Which of 9 sheets that contain molybdenum has an electron affinity of 4.238 eV, within 0.030 eV? Candidates are calculated one after another with LDA in SIESTA 5.4.2.

Known values of the mean nearest-neighbour distance from earlier calculations are collected for all candidates here.

```
candidate                  form  mean nearest-neighbour distance (Å)
Mo2SeS3                2 layers                                2.410
MoSe2      parallel, Se over Se                                2.527
W2MoSe6            single layer                                2.532
WMoTe4                 2 layers                                2.717
WMoS4                  2 layers                                2.389
WMoSe4                 2 layers                                2.529
MoS2         parallel, S over S                                2.389
MoTe4Br                2 layers                                2.773
ZrMo2O8            single layer                                1.783
```

In earlier results for sheets that contain molybdenum, crystals whose mean nearest-neighbour distance is larger mostly had a smaller electron affinity. The search follows this rule within the family.

1. The search opens with WMoS4, whose electron affinity comes out as 4.423 eV.
2. Too high a value calls for a larger mean nearest-neighbour distance. The candidate MoSe2, with 2.527 Å, is calculated next and gives 4.235 eV.

This is the crystal the search was looking for, found after two runs.